The task is to find a pressure for Al4Te2SeS (P3m1). At that pressure, the minimum optical phonon frequency should be 28.72 cm⁻¹, within 1.00 cm⁻¹. Calculations with r2SCAN+D4 in the unnamed code answer this. The settings at which a calculation may be performed are restricted to 0, 2, 4 and 8 GPa.

At 0 GPa, the first run yields 19.00 cm⁻¹. The first run used a setting at one end of the range. Its result was too low. Only settings on one side remain. The next run uses 2 GPa. It gives 28.94 cm⁻¹. The target is met within the tolerance. That ends the search after two runs.